Searching crystals of four elements for a given minimum direct gap

Among 14 crystals of four elements, we look for one with a minimum direct gap of 3.63 eV ± 0.10 eV. Candidates are calculated one by one with r2SCAN in VASP.

Each candidate's formation energy, as found in earlier calculations, is given in the table.

```
candidate    structure  formation energy (eV/atom)
Al2GaInP4          R3m                      -0.569
Zr2Si2SO7           Cm                      -3.048
Cd4Hg2Se5S        P3m1                      -0.571
GaInAsP             Pm                      -0.403
Mg2PbTe2Se        Imm2                      -0.858
Mg2Cd6Se5S3         Cm                      -0.953
Sr2ZrSnO6       P4/mbm                      -3.080
Cd2SiH2O5         Imm2                      -1.716
SrCaCd4Sb4        C2/m                      -0.614
ZrHfGe2O8         Amm2                      -2.573
Zn2Cd2HgS5         R3m                      -0.713
Al8Sb3As3P2       P3m1                      -0.450
Pb3TeSeS          P3m1                      -0.607
Mg4PbTe4Se         R3m                      -0.951
```

The choice uses a trend from earlier results for crystals of four elements: where the formation energy is higher, the minimum direct gap is mostly smaller.

For Mg2PbTe2Se, the first candidate, the minimum direct gap is 1.94 eV. The result is below the target. A lower formation energy is needed, so ZrHfGe2O8 (-2.573 eV/atom) comes next and gives 1.67 eV. Here the rule of thumb fails: ZrHfGe2O8 moved the result away from the target. Formation energy is not the whole story. The search goes on. To raise the result, the next crystal has a lower formation energy: Sr2ZrSnO6, -3.080 eV/atom, giving 3.68 eV. This matches the target of 3.63 eV, so this crystal is the one sought. The search ends after three runs.